# Search among crystals with the chalcopyrite structure for a target band gap

A crystal with a band gap of 2.9 eV, within 0.1 eV, is sought among 9 crystals with the chalcopyrite structure. One candidate at a time is calculated with PBE in the unnamed plane-wave code. The table below gives the volume per atom of each candidate. All values come from earlier calculations.

| candidate | volume per atom (Å³) |
|---|---|
| GaCuSe2 | 22.6 |
| AlBN2 | 8.1 |
| ZnSnP2 | 23.2 |
| CuInS2 | 21.8 |
| CdGeAs2 | 26.3 |
| AgInTe2 | 35.1 |
| CdSiP2 | 21.7 |
| ZnGeP2 | 20.5 |
| ZnSiP2 | 19.3 |

We rely on a trend found in earlier results for crystals with the chalcopyrite structure. A larger volume per atom there mostly comes with a smaller band gap. This trend informs which candidate to try.

1. The first calculation, for ZnSnP2, gives 0.7 eV.
2. This result is too low, so the next candidate should have a smaller volume per atom. It is AlBN2, with a volume per atom of 8.1 Å³, and gives 2.9 eV.

This value is within the tolerance. The search ends with this crystal, after two runs.